Identifying, among crystals of space group P-31m, a crystal with a specified refractive index

Among 15 crystals of space group P-31m, a crystal is sought with a refractive index of 2.249, within a tolerance of 0.040. The refractive index of each candidate is calculated in turn with PBEsol, using VASP. The table below lists the minimum direct gap of each candidate, taken from earlier calculations.

```
candidate  minimum direct gap (eV)
GeSb2O6                        1.9
SrSb2O6                        3.2
CaSb2O6                        3.1
CdSb2O6                        1.8
Li2HfF6                        7.7
Li2SnF6                        5.2
Nb2PbO6                        2.4
PbAs2O6                        2.6
La2MoO6                        1.7
HgAs2O6                        1.4
In2MoO6                        2.1
SrBi2O6                        1.5
CaTa2O6                        4.2
BaSb2O6                        3.2
Al2MoO6                        2.2
```

For crystals of space group P-31m, earlier results suggest that a larger minimum direct gap usually accompanies a lower refractive index, and the candidates are chosen with this in mind.

For SrSb2O6, the first candidate, the calculation yields 1.865. This result is too low, so a crystal with a smaller minimum direct gap is taken next: HgAs2O6, with a minimum direct gap of 1.4 eV. It gives 2.238. The result matches the target of 2.249, so this crystal is the one sought.